### Searching crystals that contain indium for a target band gap

Which of 13 crystals that contain indium has a band gap of 1.50 eV, within 0.08 eV? The band gap is calculated with r2SCAN in VASP for one candidate at a time. The crystal structures had been relaxed with PBEsol before these calculations.

Already known for each candidate is the mean atomic mass, given in the following table.

```
candidate       structure  mean atomic mass (u)
TaIn2Ni            I4/mmm                 117.3
Y2ScInN4             P2/m                  49.2
YInN2                Pmmn                  57.9
SrInCdSb2            P3m1                 111.7
Ti6InSn             P-6m2                  65.1
GaInTe5               I-4                 117.5
Sc3InO6                Cm                  34.6
Ce3In          Cu3Au type                 133.8
YInN2                Cmmm                  57.9
Al3Ga2InAs3P3          P1                  54.4
Al2Ga3InN6           P3m1                  38.5
In2BAs3              P3m1                  77.5
In2CuO4            I4/mmm                  51.0
```

For crystals that contain indium, earlier results indicate that the band gap is mostly smaller where the mean atomic mass is higher. The search uses this as a guide. To begin with, In2BAs3 is calculated and yields 0.00 eV. Next, because the value is too low, comes Sc3InO6, whose mean atomic mass of 34.6 u is lower. Its result is 4.21 eV. Taking a straight line through the last two results, a mean atomic mass of about 62.2 u should meet the target. This makes Ti6InSn, at 65.1 u, the next choice, and it gives 0.00 eV. By a linear estimate from the last two results, the target corresponds to a mean atomic mass of about 54.2 u. The closest remaining candidate, Al3Ga2InAs3P3 at 54.4 u, gives 1.47 eV. Since this is within the tolerance of the target value, this crystal is the one that was looked for, found after four runs.